For Al2PN (P3m1), the question is which pressure gives a density of 2.86 g/cm³, within 0.01 g/cm³. Calculations with r2SCAN, run in VASP, are used to answer it. The data set covers the settings 0, 2.5, 5 and 7.5 GPa and no others.

Run one is made at 0 GPa. It gives 2.75 g/cm³.

The value so far is too low. Since pressure raises the density, the next setting to try is 5 GPa, which gives 2.86 g/cm³. That result is close enough to the target of 2.86 g/cm³, and no further runs are needed.